Finding the pressure at which V8CN (P4/mmm) reaches a target lattice parameter a

The aim was to find the pressure that brings the lattice parameter a of V8CN (P4/mmm) to 3.919 Å, within a tolerance of 0.003 Å, on the basis of PBE calculations carried out in VASP 6.6.1. Runs can be carried out only at 0, 3, 6 and 9 GPa, with no intermediate settings.

The search starts at 0 GPa with a result of 3.953 Å. With the current value too high, the choice of the next setting follows from the fact that pressure usually shortens the lattice parameters. Accordingly, 3 GPa is calculated next and yields 3.935 Å. From a straight line through the last two points, the target should lie at roughly 5.7 GPa. The run at 6 GPa, the nearest setting available, yields 3.918 Å. Since this is within the tolerance, the search is complete after three runs.